To identify the pressure giving a lattice parameter a of 3.8329 Å (tolerance 0.0020 Å) for Ge2SeS (R-3m), we performed PBEsol calculations in GPAW at several settings. Runs are available at 0, 0.5, 1 and 2 GPa and at no other settings.

At 2 GPa, the calculated value is 3.8165 Å. The current value is too low. As pressure usually shortens the lattice parameters, the appropriate next setting is 0.5 GPa, and this yields 3.8418 Å. From the last two runs, a linear estimate puts the target at approximately 1.03 GPa. At 1 GPa, the closest available setting, the value is 3.8332 Å. As this falls within the tolerance, the search stops, having taken three runs in total.